**Adjustment of biaxial strain in the (100) plane to reach a set band gap for GeO2 (rutile)**

Calculations with HSEsol in VASP 6.6.1 were used to find at which biaxial strain in the (100) plane the band gap of GeO2 (rutile) came to 2.88 eV, within 0.02 eV. Before these calculations, all structures had been relaxed using PBE. At no setting other than 0, +0.8, +1.6 and +2.4 % was a run possible.

The search began at 0 %, where the calculation gave 3.00 eV.

The value from the first run was too high, and that run had already used a setting at the limit of the range. This left settings on one side only. The run with +1.6 % gave 2.75 eV.

From the last two runs, a linear estimate placed the target at roughly +0.77 %. The nearest setting available was +0.8 %, which gave 2.87 eV.

This lay within the tolerance, and no further settings were tried.

The table below gives every run described above, in the order of execution.

```
strain (%)  band gap (eV)
0                    3.00
1.6                  2.75
0.8                  2.87
```